Task: find the strain along [010] under uniaxial stress that gave Ni3PtSi2Ge2 (Pm) a transverse strain of −0.201 %, to within 0.040 %. The calculations were done with PBEsol in the unnamed code. The available settings were -1, -0.5, +0.5 and +1 %, and no calculations were made between or beyond them.

A first run was made at −0.5 %. It gave 0.193 %. The result so far was too high. Since a crystal that is stretched in one direction usually shrinks across it, the next run used +1 %, which gave −0.403 %. Treating the last two results as lying on a straight line gave an estimate of about +0.49 %, so the next run was made at +0.5 %, yielding −0.199 %. The result was close enough to −0.201 %, within the tolerance, and the search stopped here.